At which share of Ag replaced by Cu does the volume per atom of AgBr (zinc blende) come to 24.2 Å³, within 0.4 Å³? Calculations with vdW-DF-cx in SIESTA 5.4.2 answer this. Only the settings 0, 25, 50, 75 and 100 % are available for this search.

The search begins at 100 %, which yields 22.7 Å³. The opening run takes the outermost setting and falls short of the target. No setting lies further out, so the next candidate is 75 %. It gives 24.4 Å³. With this result inside the tolerance, the search concludes after two runs. Interpolation between the runs places exactly 24.2 Å³ at about 77.9 %.